The aim is to find the pressure at which the volume per atom of ZrHfSe2O2 (Pmm2) reaches 19.07 Å³, within 0.09 Å³. Calculations with PET-MAD-S 1.6+D3(BJ) in UPET are used to answer this. Calculations are available only at the settings 0, 2.5, 5 and 10 GPa.

Starting at 2.5 GPa, the calculation produces 19.24 Å³. The value so far is too high. Since pressure lowers the volume per atom, the next run used 5 GPa, which gave 18.81 Å³. The search ends without a suitable setting. The target of 19.07 Å³ falls between the results for the neighbouring settings 2.5 GPa and 5 GPa, yet both lie outside the tolerance. The nearest result is that of 2.5 GPa, at 19.24 Å³, and linear interpolation places the target at about 3.5 GPa.